Searching among crystals that contain zinc for a target longitudinal speed of sound

Among 9 crystals that contain zinc, we look for a longitudinal speed of sound of 3.9 km/s, within 0.1 km/s. The longitudinal speed of sound of each candidate is calculated in turn, with LDA in the unnamed code.

The table below lists the volume per atom of each candidate, taken from earlier calculations.

\begin{tabular}{lr}
\hline
candidate & volume per atom (Å³) \\
\hline
Zn2TeSe (P-4m2) & 24.2 \\
MgZnAl4O8 (F-43m) & 9.2 \\
MgZnIn4O8 (F-43m) & 12.3 \\
Zn2Ge (antifluorite) & 16.8 \\
Zn4TeSe2S (I-42m) & 22.0 \\
Zn6SnO8 (Fm-3m) & 10.2 \\
ZnCd3Te4 (P-43m) & 31.3 \\
ZnTe (zinc blende) & 26.9 \\
MnZn3S4 (Pm-3m) & 15.2 \\
\hline
\end{tabular}

For crystals that contain zinc, earlier results give a useful rule: the volume per atom and the longitudinal speed of sound mostly move in opposite directions, so a larger volume per atom points to a lower longitudinal speed of sound. We let this guide the search.

We start with MnZn3S4. Its longitudinal speed of sound is 5.7 km/s. To bring the result down, we pick a crystal with a larger volume per atom, namely Zn4TeSe2S at 22.0 Å³. The calculation gives 4.5 km/s. A straight line through the last two results puts the target at a volume per atom of about 25.4 Å³. Of the candidates left, Zn2TeSe comes nearest, with 24.2 Å³, and it gives 4.2 km/s. From the last two results, a straight line suggests a volume per atom of roughly 26.4 Å³. Among the candidates still open, ZnTe is closest with 26.9 Å³. It gives 3.9 km/s. That is within the tolerance, so this crystal is the one we wanted.